### Pressure needed for a chosen minimum direct gap in CdTe (zinc blende)

The question is which pressure gives CdTe (zinc blende) a minimum direct gap of 0.76 eV, within 0.01 eV. It was answered by calculations with PBE in GPAW 26.7.0. Bear in mind that we can only look at 0, 1, 2 and 4 GPa, since those are the settings for which runs can be done here.

A first calculation at 0 GPa yields 0.61 eV. The first run sat at one end of the available settings and its value came out too low. That leaves only the settings on one side, so the next run uses 2 GPa, which gives 0.76 eV. That meets the target within the tolerance, which ends the search after two runs.